For ZnSe (zinc blende), the biaxial strain in the (001) plane is sought at which the band gap equals 2.710 eV within 0.010 eV. All runs use TASK in GPAW 26.7.0. The geometries used here come from an earlier relaxation with PBEsol. Calculations are available only at the following settings: 0, +0.8, +1.6 and +2.4 %.

At 0 %, the starting point, the result is 2.917 eV.

Too high a value at the very first setting, which lies at one end of the range, leaves settings on one side only. Of these, +0.8 % is tried next and gives 2.845 eV.

Drawing a straight line through the two latest results puts the target near +2.30 %. At +2.4 %, the nearest setting, the result is 2.708 eV.

With that, the result lies within the tolerance, and the search stops after three runs.